Among 14 crystals that contain sodium, the one with a band gap of 1.744 eV is to be found, to within 0.200 eV. The candidates are calculated one at a time in GPAW 26.7.0 with PBE. From earlier calculations, the formation energy is already available for every candidate. These values are shown below.

<table>
<tr><th>candidate</th><th>structure</th><th>formation energy (eV/atom)</th></tr>
<tr><td>NaPbI3</td><td>cubic perovskite</td><td>−0.815</td></tr>
<tr><td>NaCa2Nb3O10</td><td>P4/mmm</td><td>−2.725</td></tr>
<tr><td>Na2BrCl</td><td>R-3m</td><td>−1.750</td></tr>
<tr><td>RbNa3F4</td><td>Pm-3m</td><td>−2.550</td></tr>
<tr><td>Na2Li4MnCl8</td><td>I4/mmm</td><td>−1.680</td></tr>
<tr><td>NaCaLaBr6</td><td>P312</td><td>−2.005</td></tr>
<tr><td>Na2In3Sn2Pb</td><td>Pmmm</td><td>−0.099</td></tr>
<tr><td>NaAlAg3</td><td>P6/mmm</td><td>−0.055</td></tr>
<tr><td>Na2GeSnO4</td><td>P-6m2</td><td>−1.261</td></tr>
<tr><td>NaFe2As2</td><td>I4/mmm</td><td>−0.227</td></tr>
<tr><td>NaAgIBr</td><td>R3m</td><td>−0.915</td></tr>
<tr><td>CsNaCl2</td><td>Cmcm</td><td>−1.910</td></tr>
<tr><td>Na4SeS</td><td>Amm2</td><td>−0.977</td></tr>
<tr><td>KNaLa2Sn4O12</td><td>Pmm2</td><td>−2.081</td></tr>
</table>

From earlier results it is known that, for crystals that contain sodium, the band gap is mostly smaller when the formation energy is higher. This rule, which is limited to crystals that contain sodium, is followed here.

1. First, NaAlAg3 is calculated, and a value of 0.000 eV is found.
2. A lower formation energy should bring the value up, so NaAgIBr is chosen, with −0.915 eV/atom. Its result is 1.925 eV.

Since the result is close enough to the target, 1.744 eV, this crystal is taken as the answer.